Task: find the biaxial strain in the (001) plane at which the density of Sn2Sb2Se5 (Cm) reaches 5.763 g/cm³, within 0.010 g/cm³. Calculations use PBEsol in VASP 6.6.1. Only 0, +0.8, +1.6 and +2.4 % are available as settings for the runs.

Starting at 0 %, the result is 5.894 g/cm³.
The result so far is too high, and stretching a crystal usually lowers its density. On that basis the search continues with +0.8 %, which returns 5.829 g/cm³.
A straight line through the two latest points meets the target near +1.61 %, so +1.6 % is chosen. Result: 5.765 g/cm³.
This is within tolerance of the target, and the search ends.